Problem: find the pressure at which the volume per atom of Sr2CrN3 (P-1) reaches 14.17 Å³ within 0.10 Å³. The volume per atom is calculated with PBEsol in VASP. Calculations are available only at the following settings: 0, 3, 6 and 12 GPa.

The first run, at 0 GPa, gives 15.24 Å³. The current result is too high, and pressure lowers the volume per atom. The search therefore moves to 3 GPa. Result: 14.80 Å³.

Assuming a straight line through the last two results, the target lies near 7.3 GPa. The run is made at the closest available setting, 6 GPa, and gives 14.42 Å³. The change was in the correct direction but too small. Continuing to 12 GPa gives 13.79 Å³. The search ends without a setting within the tolerance. The neighbouring settings 6 GPa and 12 GPa give results on either side of 14.17 Å³. The nearest result is that of 6 GPa, 14.42 Å³. A straight line between the two results gives the target at approximately 8.4 GPa.

A complete record of the runs, in the order carried out, is given below.

```
pressure (GPa)  volume per atom (Å³)
0                              15.24
3                              14.80
6                              14.42
12                             13.79
```